To find the pressure at which AlIn2As2P (Cm) has a mean nearest-neighbour distance of 2.416 Å (within 0.008 Å), I ran a series of PBE calculations with GPAW 26.7.0. The choice is restricted to 0, 2, 4 and 8 GPa, since those are the only settings at which runs can be made.

The search begins at 8 GPa, which gives 2.399 Å. Because pressure usually brings the atoms closer together, a result that is too low points toward 4 GPa. Running that setting gives 2.437 Å. Both 4 GPa and 8 GPa were run, and the target of 2.416 Å sits between their results, but neither is close enough to count. Of the two, 8 GPa is closer at 2.399 Å. Drawing a straight line between the two results gives an estimate of about 6.2 GPa.